## Finding the share of Sc replaced by Al that gives Sc3InN4 (Cmmm) a chosen lattice parameter b

For Sc3InN4 (Cmmm), I searched for the share of Sc replaced by Al that gives a lattice parameter b of 8.76 Å within 0.03 Å, using calculations with PBE in Quantum ESPRESSO. Only 0, 33.3, 66.7 and 100 % could be used as settings in my runs.

For a starting point I chose 100 %. This gave 8.52 Å. I began with the extreme setting, but the value it gave was too low. All remaining settings lay on one side of it. With 66.7 % I obtained 8.77 Å. Since this lies within the tolerance, I took it as the final result and stopped. Between the runs, the value should pass exactly 8.76 Å at about 68.0 %, according to an interpolation.